Steering the minimum direct gap of MgSiO3 (C2/m) with the strain along [010] under uniaxial stress

Which strain along [010] under uniaxial stress puts the minimum direct gap of MgSiO3 (C2/m) at 4.66 eV, allowing 0.01 eV either way? Runs with PBE in the unnamed code provide the answer. Runs were possible at a fixed set of values, namely 0, +0.75, +1.5 and +2.25 %.

A first run at 0 % returns 4.76 eV. The first result, from an end of the range, was too high. All remaining settings lie on one side of it. The next choice is +0.75 %. That run returns 4.66 eV. It lies within the tolerance of the target. No further run is needed.